Aim: find the share of Sn replaced by C at which Si2Sn (Cm) has a Young's modulus of 133 GPa, within 7 GPa. The runs use PET-OMAD-S in UPET. Runs can only be done at 0, 25, 50, 75 and 100 %. Nothing in between is available.

At 0 % the calculation returns 83 GPa.

Value too low on the first run, at the limit of the range. With only one side left to try, 50 % is the obvious next step. It returns 135 GPa. This meets the target of 133 GPa to within the tolerance, and the search ends.